To answer at which biaxial strain in the (111) plane the density of GaAs (zinc blende) reaches 4.91 g/cm³ within 0.02 g/cm³, runs with PET-OMat-S in UPET are carried out. Within this work, runs are possible at -3, -1.5, 0, +1.5 and +3 % and at no other settings.

First, 0 % is tried, giving 5.04 g/cm³.

It is known that stretching a crystal usually lowers its density. With the present value too high, the next run therefore uses +3 %, which yields 4.81 g/cm³.

From a straight line through the last two points, about +1.7 % should reach the target. Running at the nearest setting, +1.5 %, gives 4.92 g/cm³.

The tolerance is satisfied at this point, which concludes the search.